The goal is a transverse speed of sound of 2.5 km/s, within 0.1 km/s, among 10 crystals of space group Pm that contain phosphorus. Each candidate is calculated in turn, using MACE-MPA-0 in MACE 0.3.16. The table below lists the volume per atom for each candidate, as known from earlier calculations.

| candidate | volume per atom (Å³) |
|---|---|
| In6As4PN | 26.34 |
| In4As3P | 28.87 |
| Al6As4PN | 20.41 |
| AlGa2InSb3P | 28.92 |
| Al2In2AsP3 | 24.12 |
| ZrHfCoP | 16.29 |
| Al3GaInAs2P3 | 22.88 |
| In3BiAsP | 31.78 |
| Ga6As4PN | 20.97 |
| AlGaIn3As2P3 | 25.37 |

Among crystals of space group Pm that contain phosphorus, a larger volume per atom has mostly gone with a lower transverse speed of sound in earlier results, and the search uses this as a guide. For Al3GaInAs2P3, the first candidate, the result is 3.2 km/s. Above target, so we choose a larger volume per atom. AlGa2InSb3P (28.92 Å³) gives 2.2 km/s. The linear estimate from the last two results is a volume per atom of about 27.11 Å³. In6As4PN, with 26.34 Å³, is nearest among those left and gives 2.1 km/s. The rule of thumb fails for In6As4PN, whose result moved away from the target. Volume per atom is not everything, so we keep going. Since the result falls short, the next pick has a smaller volume per atom: Al2In2AsP3 at 24.12 Å³, yielding 2.9 km/s. A straight line through the last two results puts the target at a volume per atom of about 25.23 Å³. Of the candidates left, AlGaIn3As2P3 comes nearest with 25.37 Å³, and it gives 2.5 km/s. That matches the target of 2.5 km/s, and the search among crystals stops here.